## Finding the biaxial strain in the (0001) plane that gives ScAl2InO6 (R3) a chosen volume per atom

We want to know at which biaxial strain in the (0001) plane the volume per atom of ScAl2InO6 (R3) reaches 9.988 Å³, within 0.020 Å³. We answer this with PET-OMAD-S calculations in UPET. Runs are available at -3, -2, -1 and 0 % and at no other settings.

We begin at −1 % and obtain 9.858 Å³.

The value obtained so far is too low. Since stretching a crystal usually gives it more volume, the next run uses 0 %, which gives 9.976 Å³. This is within the tolerance, so the search is complete.